Searching over the biaxial strain in the (001) plane for a wanted mean nearest-neighbour distance of CaZnAg (C2/m)

Our goal is a mean nearest-neighbour distance of 2.7622 Å for CaZnAg (C2/m), within 0.0020 Å, and the setting we can change is the biaxial strain in the (001) plane. We find it by running PET-OMAD-S calculations in UPET 0.3.1. We cannot choose any setting we like here. The only ones we can run are -1.5, -0.75, 0, +0.75 and +1.5 %.

Our first calculation is at 0 %, and the result is 2.7759 Å. Let us use what we know from physics. The current value is too high, and stretching a crystal usually moves its atoms apart. That points us toward -0.75 %, and the calculation gives 2.7624 Å. That result lies within the tolerance, and we can stop here. The search took two runs.